Which of 11 crystals of space group P6_3mc has an elastic constant C12 of 36.48 GPa, within 4.00 GPa? To answer this, I calculated the elastic constant C12 of one candidate after another with PBE in GPAW 26.7.0. Each candidate's mean nearest-neighbour distance was already available from earlier calculations. I list them here.

<table>
<tr><th>candidate</th><th>mean nearest-neighbour distance (Å)</th></tr>
<tr><td>NaSnSb</td><td>3.0502</td></tr>
<tr><td>NbGaC2</td><td>2.0278</td></tr>
<tr><td>TaGaC2</td><td>2.0349</td></tr>
<tr><td>VGaC2</td><td>1.9246</td></tr>
<tr><td>Ge3C</td><td>2.1458</td></tr>
<tr><td>CaGa2GeTe</td><td>2.7111</td></tr>
<tr><td>GeSiC2</td><td>1.9194</td></tr>
<tr><td>Ga2InSb3</td><td>2.7218</td></tr>
<tr><td>NaSnP</td><td>2.7394</td></tr>
<tr><td>SiC</td><td>1.8984</td></tr>
<tr><td>Ga2InAs3</td><td>2.5288</td></tr>
</table>

Earlier results for crystals of space group P6_3mc show that those with a larger mean nearest-neighbour distance mostly have a lower elastic constant C12. I used this to guide the choice of the next candidate.

1. For the first candidate, NaSnSb, the calculation gives 13.97 GPa.
2. Since the result falls short of the target, the next candidate has a smaller mean nearest-neighbour distance. I took NaSnP (2.7394 Å) and obtained 17.44 GPa.
3. The value is below the target. Moving to a smaller mean nearest-neighbour distance, I calculated Ga2InAs3, whose mean nearest-neighbour distance is 2.5288 Å, and found 38.50 GPa.

That is within the tolerance of the target, and I stopped the search at this crystal.